We ask at which pressure the volume per atom of Mg2SeS (P3m1) reaches 24.233 Å³ within 0.090 Å³, and answer this with PBE calculations in VASP 6.6.1. We compute this quantity only at 0, 1, 2 and 4 GPa.

The first run, at 0 GPa, gives 24.904 Å³. Because pressure lowers the volume per atom and the present value is too high, we choose 2 GPa as the next setting. It gives 23.995 Å³. With the target between the values at 0 GPa and 2 GPa, the next run goes to 1 GPa. It yields 24.428 Å³. No setting meets the tolerance. The target of 24.233 Å³ lies between the results for the neighbouring settings 1 GPa and 2 GPa, but neither falls close enough. The closest is 1 GPa, with 24.428 Å³, and a straight line between the two results reaches the target at about 1.5 GPa.